The aim is to find, among 11 crystals of space group Cm that contain sulfur, one whose minimum direct gap is 0.83 eV to within 0.05 eV. Each candidate is calculated in turn with rev-vdW-DF2, using VASP 6.6.1. Earlier calculations give the mean nearest-neighbour distance of each candidate, listed below.

| candidate | mean nearest-neighbour distance (Å) |
|---|---|
| Ga2SeS | 2.412 |
| W2SeS3 | 2.435 |
| Mo4Te5S3 | 2.551 |
| In8Te2Se3S3 | 2.655 |
| Hf2Se3S | 2.607 |
| Tl3AsSeS2 | 2.626 |
| Sb4Te4SeS | 2.919 |
| Sn4Se5S3 | 2.667 |
| HfSeS | 2.580 |
| Zr4Se5S3 | 2.590 |
| Ga3AsSeS2 | 2.504 |

Earlier results for crystals of space group Cm that contain sulfur show that those with a larger mean nearest-neighbour distance mostly have a smaller minimum direct gap, which helps choose where to look next.

To start, we calculate In8Te2Se3S3 and get 0.21 eV. Below the target. W2SeS3 has a smaller mean nearest-neighbour distance, 2.435 Å, and gives 1.53 eV. A straight line through the last two results puts the target at a mean nearest-neighbour distance of about 2.552 Å. Of the candidates left, Mo4Te5S3 comes nearest (2.551 Å), and it gives 0.32 eV. From a straight line through the last two results, the target lies at a mean nearest-neighbour distance of about 2.502 Å. The best match left is Ga3AsSeS2, with 2.504 Å, and it gives 0.40 eV. We are closing this search with no hit. Judging by the results so far and the rule we searched by, the mean nearest-neighbour distance of the wanted crystal should lie between 2.435 Å and 2.504 Å. None of the untried candidates has a mean nearest-neighbour distance in that interval. The closest was Ga3AsSeS2, with 0.40 eV.